Searching crystals of 5 elements for a wanted mean nearest-neighbour distance

We search 13 crystals of 5 elements for a mean nearest-neighbour distance of 1.9844 Å. The tolerance is 0.0200 Å. Candidates are calculated one at a time with PBE in VASP.

Each candidate's mean atomic mass is known in advance, as follows:

| candidate | structure | mean atomic mass (u) |
|---|---|---|
| TaV2MoCN3 | P3m1 | 54.1 |
| Rb2Al2BiSbO7 | P3m1 | 51.4 |
| ZrSiGePbO8 | P2 | 43.9 |
| NaTiAgWO6 | R3 | 45.9 |
| Na2ScPCO7 | P2_1/m | 20.5 |
| ZrHfNbGeO8 | P222 | 46.9 |
| Y4Sc2GaInN8 | Pm | 46.4 |
| CaHfTiPbO6 | I-4 | 57.0 |
| Zr3Si4SnS2O14 | Pm | 33.0 |
| SrCaCrBiSe6 | F-43m | 86.2 |
| Li2Ga2SiGe3O12 | P1 | 29.6 |
| ScInSiGeO7 | P1 | 33.9 |
| Al2GaInSiO8 | Cm | 30.4 |

Among crystals of 5 elements, a higher mean atomic mass mostly goes with a larger mean nearest-neighbour distance. Earlier results show this. It guides which candidate to try next.

Starting with TaV2MoCN3, we obtain 2.1211 Å.

Above the target, so we move to a lower mean atomic mass. Y4Sc2GaInN8 (46.4 u) yields 2.3135 Å.

Y4Sc2GaInN8 did not behave as the rule of thumb predicts. Its result is further from the target. The mean atomic mass is only part of the picture. We are above the target. We pick a crystal with a lower mean atomic mass. That is Al2GaInSiO8, with 30.4 u, and it gives 1.8542 Å.

Linear estimate from the last two results: mean atomic mass about 34.9 u. Closest remaining candidate ScInSiGeO7 (33.9 u) gives 1.7698 Å.

This goes against the rule of thumb: ScInSiGeO7 lies further from the target. The mean atomic mass alone does not decide the outcome. We go on. We are below the target. We pick a crystal with a higher mean atomic mass. That is NaTiAgWO6, with 45.9 u, and it gives 1.9754 Å.

That crystal meets the target of 1.9844 Å. The search ends after five runs.